Which of 11 crystals that contain silicon has a maximum zone-centre phonon frequency without LO shift of 535 cm⁻¹, to within 20 cm⁻¹? Candidates are calculated one after another with PBEsol in VASP 6.6.1. The volume per atom of each candidate is known from earlier calculations and is listed below.

| candidate | structure | volume per atom (Å³) |
|---|---|---|
| Sc2Si2O7 | Fd-3m | 9.115 |
| Si3CO8 | Cmmm | 7.498 |
| Si3GeC2 | Cc | 13.197 |
| ZrTiSi2 | Pmn2_1 | 15.924 |
| SiSe2 | Cc | 26.890 |
| Mg2SiO4 | Pnma | 10.368 |
| VPtSi | half-Heusler | 15.927 |
| YAl2Si2 | P-3m1 | 19.626 |
| Fe2Si3 | P-4c2 | 11.654 |
| SiGe3 | P6_3mc | 21.935 |
| NbSi | Cmcm | 15.110 |

Among crystals that contain silicon, earlier results indicate that a larger volume per atom mostly goes with a lower maximum zone-centre phonon frequency without LO shift. The choice of candidates follows this trend.

The initial calculation, for Mg2SiO4, returns 965 cm⁻¹. Too high, so SiGe3 is tried next, with a larger volume per atom of 21.935 Å³. Its result is 395 cm⁻¹. From the last two results, a linear estimate suggests a volume per atom of about 19.094 Å³. The nearest candidate still available is YAl2Si2, with a volume per atom of 19.626 Å³. It returns 382 cm⁻¹. The result for YAl2Si2 moved away from the target, contrary to the rule of thumb, which shows that the volume per atom alone does not decide the outcome. The search continues. With the value too low, VPtSi is chosen next for its smaller volume per atom of 15.927 Å³. The calculation returns 292 cm⁻¹. With VPtSi, the value departs from the target rather than approaching it, so the volume per atom cannot be the sole guide. The search is continued. With the value too low, Fe2Si3 is chosen next for its smaller volume per atom of 11.654 Å³. The calculation returns 529 cm⁻¹. The result is within the tolerance, and the search ends with this crystal.